This section looks for the strain along [111] under uniaxial stress at which AlB3P4 (P-43m) has a minimum direct gap of 1.020 eV. A deviation of 0.007 eV is allowed. The calculations use PBE in CP2K. Runs are possible only at the following settings: 0, +0.5, +1 and +1.5 %.

The first calculation is at +1.5 %. The result is 0.965 eV. The first result, taken at the outermost setting, was under the target. The search can only move one way from there, so +0.5 % followed, giving 1.035 eV. The runs at +0.5 % and +1.5 % enclose the target. The setting +1 % lies between them. There the result is 1.002 eV. Between +0.5 % and +1 % there is no further setting. The target of 1.020 eV lies between their two results. Still, both are outside the tolerance. Of the two, +0.5 % comes closest with 1.035 eV. A linear estimate gives about +0.73 % for the target.